At which number of layers does the band gap of SnPbO2 (P4/nmm) come to 0.76 eV? We accept results within 0.06 eV. The calculations use LDA in PySCF. The crystal structures were relaxed with rev-vdW-DF2 before these calculations. Only the following settings are possible for the runs: 1, 2, 3 and 4 layers.

We begin with a run at 2 layers. It gives 1.57 eV. The result is too high. One run is not enough to show the direction. So we also run at 1 layer, which gives 2.65 eV. The direction of the last step was wrong. A run at 3 layers, on the other side, gives 0.93 eV. The result moved toward the target but fell short. We take a further step, to 4 layers, and get 0.78 eV. So the target of 0.76 eV is met within the tolerance. It took four runs.